The aim is to find the biaxial strain in the (0001) plane at which the c-axis lattice thermal conductivity at 300 K of LiCoO2 (R-3m) equals 7.37 W/(m K) to within 0.10 W/(m K). I use PBEsol calculations carried out with VASP. Calculations were feasible at -1.5, -0.75, 0, +0.75 and +1.5 % and at no other setting.

At 0 %, the first calculation yields 7.87 W/(m K). The value lies above the target. With only one point I cannot tell the direction, so I try +0.75 % next and obtain 7.34 W/(m K). This is close enough to 7.37 W/(m K) to meet the tolerance, and I stopped there.